One candidate at a time, the mean nearest-neighbour distance of 10 crystals that contain zirconium is calculated with SevenNet-l3i5 in SevenNet until one lies within 0.02 Å of 2.16 Å.

For every candidate, the known mean atomic mass is given in the following table.

```
candidate,structure,mean atomic mass (u)
Zr3SiO8,P4/mmm,36
Zr3HfN4,C2/m,64
Ce3ZrO8,P4/mmm,53
ZrNb3C4,R-3m,52
Ca2ZrSnO6,Pm,39
Zr3VMo2N6,P3m1,50
ZrHf3S8,P-4m2,74
Zr2SnPb3O9,Amm2,71
Zr6Ga2Ni,P-62m,83
ZrTi2O,Cmmm,51
```

Guiding the choice is a trend seen in earlier results for crystals that contain zirconium, where a higher mean atomic mass mostly goes with a larger mean nearest-neighbour distance. Starting with Zr6Ga2Ni, the calculation gives 2.79 Å. Since the result is above the target, the next candidate has a lower mean atomic mass. The choice is Ca2ZrSnO6 (39 u), which gives 2.11 Å. With the result too low, ZrTi2O is chosen for its higher mean atomic mass of 51 u. It yields 2.15 Å. With this result, the crystal sought has been found.